# Selecting from crystals of four elements by band gap

The task: find, among 8 crystals of four elements, a crystal whose band gap equals 8.4 eV to within 0.2 eV. DD-r2SCANH calculations in the unnamed plane-wave code handle one candidate at a time. All structures were relaxed with r2SCAN before these calculations. Each candidate comes with a known mean atomic mass, listed below.

```
candidate  structure  mean atomic mass (u)
CaCdC2O6         R-3                  27.3
CaZnC2O6         R-3                  22.5
K2TaNbO6       Fm-3m                  44.8
RbKNb2O6        I4mm                  40.6
CaMgC2O6         R-3                  18.4
Lu2ScAlO6       C2/m                  51.8
Ba2HfTiO6      Fm-3m                  59.7
K2TaNbO6          Cm                  44.8
```

Earlier results for crystals of four elements show that those with a higher mean atomic mass mostly have a smaller band gap. We use this to guide the choice. We start with CaCdC2O6, which gives 7.7 eV. Since the value is too low, we choose CaZnC2O6, with a lower mean atomic mass of 22.5 u, and obtain 8.4 eV. This meets the target 8.4 eV, so this crystal is the one we look for. The search ends after two runs.